At what pressure does the density of Ta2O5 (Cmmm) come to 7.663 g/cm³, within 0.010 g/cm³? This is settled by calculations with VASP using PBEsol. Only the settings 0, 2.5, 5 and 7.5 GPa are accessible to the calculations, which restricts the comparison to these points.

At 0 GPa, the initial calculation yields 7.585 g/cm³. The result so far was too low, and since pressure raises the density, the next run used 2.5 GPa, which gave 7.666 g/cm³.

Since this meets the target of 7.663 g/cm³ within the tolerance, the search ended here, having required two runs in all. Between the calculated settings, exactly 7.663 g/cm³ would correspond to roughly 2.41 GPa.